Using the unnamed code with PBEsol, we calculate the effective electron mass of 9 crystals of space group Cm one by one until one comes to 0.073 mₑ, within 0.010 mₑ. Earlier calculations already provide the band gap for every candidate, listed here.

<table>
<tr><th>candidate</th><th>band gap (eV)</th></tr>
<tr><td>AlGaIn3N5</td><td>0.403</td></tr>
<tr><td>Zn2SeS</td><td>1.561</td></tr>
<tr><td>Ga3AlN4</td><td>2.369</td></tr>
<tr><td>AlGa2In2P5</td><td>1.333</td></tr>
<tr><td>Al2Ga2SbAs2P</td><td>0.516</td></tr>
<tr><td>Al3Ga2InAsP5</td><td>1.343</td></tr>
<tr><td>Lu3YO6</td><td>3.992</td></tr>
<tr><td>LuY3O6</td><td>4.148</td></tr>
<tr><td>ScAlIn2N4</td><td>1.294</td></tr>
</table>

For crystals of space group Cm, earlier results link a larger band gap to a larger effective electron mass in most cases. Candidates are picked with this in mind.

We begin with Ga3AlN4, which gives 0.205 mₑ. Since the value is above the target, we turn to Al3Ga2InAsP5, with a smaller band gap of 1.343 eV. It returns 0.217 mₑ. Contrary to the rule of thumb, the result for Al3Ga2InAsP5 is further from the target. So the band gap does not fully determine the outcome. The search goes on. To bring the value down, the next candidate has a smaller band gap. This is Al2Ga2SbAs2P at 0.516 eV, giving 0.091 mₑ. The result exceeds the target. We move to a smaller band gap and take AlGaIn3N5 (0.403 eV), which yields 0.072 mₑ. This crystal falls within the tolerance and is therefore the match. The search took four runs.